Goal: find which of 11 crystals of space group I4/mmm that contain copper comes to an elastic constant C11 of 193.77 GPa, within 6.00 GPa. I ran PET-OMat-S in UPET 0.3.1, one candidate after another.

The volume per atom of each candidate is already known from earlier calculations, and I list it in the table below.

| candidate | volume per atom (Å³) |
|---|---|
| SrCu2S2 | 18.0 |
| AlCuPt2 | 14.1 |
| Ti2AlCu | 15.2 |
| AlCuPd2 | 13.9 |
| Co2NiCu | 11.1 |
| Ta2Cu3 | 14.4 |
| BaCu2S2 | 19.4 |
| Cu2PbS2 | 18.1 |
| Cu8Pt | 12.3 |
| CaCu2S2 | 16.9 |
| CuAg3 | 16.4 |

Among crystals of space group I4/mmm that contain copper, a larger volume per atom has mostly gone with a lower elastic constant C11 in earlier results, so I let that guide which candidate to try.

I began with AlCuPt2 and got 267.38 GPa. Too high. I moved to CaCu2S2, whose volume per atom is larger at 16.9 Å³, and got 143.92 GPa. Linear estimate: volume per atom of about 15.8 Å³. Nearest candidate left: CuAg3 (16.4 Å³), result 103.18 GPa. For CuAg3 the value went the wrong way despite its volume per atom. The rule of thumb does not hold every time, and I carried on. To bring the value up I chose Ta2Cu3, with a smaller volume per atom (14.4 Å³). It gives 192.50 GPa. This crystal is the match, and the search is finished after four runs.